This entry searches 8 crystals with the spinel structure for a transverse speed of sound of 3.00 km/s within 0.09 km/s, calculating one candidate at a time by SevenNet-l3i5 in SevenNet. The mean atomic mass of each candidate is already known and is listed below.

```
candidate,mean atomic mass (u)
ZnGa2O4,38.40
MgAl2O4,20.32
Mn2SiO4,28.85
ZnAl2O4,26.19
MgGa2O4,32.54
MgAl2Se4,56.31
Al2CuSe4,61.91
Sc2ZnO4,31.33
```

The choice is guided by a trend seen earlier for crystals with the spinel structure. Where the mean atomic mass is higher, the transverse speed of sound is mostly lower.

A first calculation, for MgGa2O4, gives a transverse speed of sound of 3.75 km/s. To bring the value down I take ZnGa2O4, whose mean atomic mass of 38.40 u is higher. It yields 3.47 km/s. Too high. I therefore pick MgAl2Se4, whose mean atomic mass is higher at 56.31 u, and obtain 2.45 km/s. The search ends without a match. From the results so far and the rule that guided the search, the wanted crystal should have a mean atomic mass between 38.40 u and 56.31 u, but none of the untried candidates falls in that range. The closest result was that of ZnGa2O4, at 3.47 km/s.